The question was at which share of Na replaced by Li the band gap of NaI (rock salt) reaches 4.31 eV, within 0.03 eV. We answered it with PBE+D3 calculations in SIESTA. Calculations could be set up at 0, 25, 75 and 100 % and at no other settings.

We started at 100 %, which gave 4.36 eV. After the first run at the end of the range gave too high a value, the only settings left were on one side of it. We ran 25 % next. The result was 3.98 eV. The target lay between the results at 25 % and 100 %, so the next run was at 75 %, between the two. It gave 4.23 eV. Neither 75 % nor 100 % gave a result within the tolerance, although 4.31 eV lay between their results and no setting exists between them. The nearer one was 100 %, at 4.36 eV. Interpolating linearly gave roughly 90 % for the target.